Among 11 films with (0001) faces, one is to be found whose electron affinity equals 4.851 eV within a tolerance of 0.100 eV. The candidates are calculated one after another, with LDA in VASP 6.6.1. All structures used here had been relaxed beforehand, with PBEsol.

Earlier calculations give the band gap of the candidates, which is tabulated below.

<table>
<tr><th>candidate</th><th>crystal structure</th><th>film</th><th>band gap (eV)</th></tr>
<tr><td>Sc2O3(0001)</td><td>R-3c</td><td>4.7 Å</td><td>2.52</td></tr>
<tr><td>Y2O3(0001)</td><td>R-3c</td><td>10.0 Å</td><td>2.52</td></tr>
<tr><td>Al2S3(0001)</td><td>R-3c</td><td>5.4 Å</td><td>1.93</td></tr>
<tr><td>Al2O3(0001)</td><td>P3_121</td><td>8.3 Å</td><td>3.42</td></tr>
<tr><td>Si3N4(0001)</td><td>P6_3/m</td><td>4.4 Å</td><td>1.24</td></tr>
<tr><td>Lu2O3(0001)</td><td>P-3m1</td><td>11.4 Å</td><td>3.54</td></tr>
<tr><td>LiNbO3(0001)</td><td>R-3</td><td>18.9 Å</td><td>3.93</td></tr>
<tr><td>GeO2(0001)</td><td>P3_221</td><td>5.7 Å</td><td>2.00</td></tr>
<tr><td>CdSnO3(0001)</td><td>R-3</td><td>20.0 Å</td><td>1.36</td></tr>
<tr><td>Rh2O3(0001)</td><td>R-3c</td><td>6.9 Å</td><td>0.23</td></tr>
<tr><td>Ti3Zn2O8(0001)</td><td>R-3m</td><td>14.1 Å</td><td>2.14</td></tr>
</table>

Earlier results for films with (0001) faces show a tendency for a larger band gap to go with a smaller electron affinity, and this tendency guides the search.

The first candidate chosen is Al2O3(0001). Its electron affinity is calculated as 3.859 eV.

As the result is too low, Sc2O3(0001) is taken next, its band gap of 2.52 eV being smaller. The calculation gives 1.760 eV.

For Sc2O3(0001), the value departs from the target instead of approaching it, which shows that the band gap is not the only factor. The search goes on. A value below the target calls for a crystal with a smaller band gap. The choice falls on Rh2O3(0001) (0.23 eV), which yields 4.980 eV.

This is too high, so a crystal with a larger band gap is taken next: Si3N4(0001), whose band gap is 1.24 eV. It gives 4.863 eV.

The crystal sought has thus been found, after four runs.